Using PBE in GPAW 26.7.0, runs on NaLiS (half-Heusler) are made at several values of share of Na replaced by Ag until the band gap comes to 1.603 eV, within 0.100 eV. The accessible settings are limited to 0, 25, 50, 75 and 100 %, and the answer is therefore confined to these values.

The first run, at 25 %, gave 2.244 eV. The value exceeds the target, and one run alone does not indicate the direction. A second run at 0 % gave 3.089 eV.

The last two results, joined by a straight line, indicate roughly 44 %. At 50 %, the closest setting, the result was 1.589 eV. This result falls within the accepted tolerance around the target of 1.603 eV. No further setting was tested.